For InTe (I4/mcm), the biaxial strain in the (100) plane is varied until the calculated volume per atom equals 34.3 Å³ within 0.1 Å³. All runs use BEEF-vdW in VASP. Only the following settings can be evaluated: -2.4, -1.6, -0.8 and 0 %.

A first calculation at 0 % yields 35.3 Å³. With the result too high, the next setting is chosen on the side indicated by physics: stretching a crystal usually gives it more volume. The run at -1.6 % returns 34.6 Å³. The linear estimate based on the last two runs is approximately -2.29 %. The closest setting that can be used is -2.4 %, and it yields 34.3 Å³. The result agrees with the target of 34.3 Å³ within the tolerance, so no further runs are needed.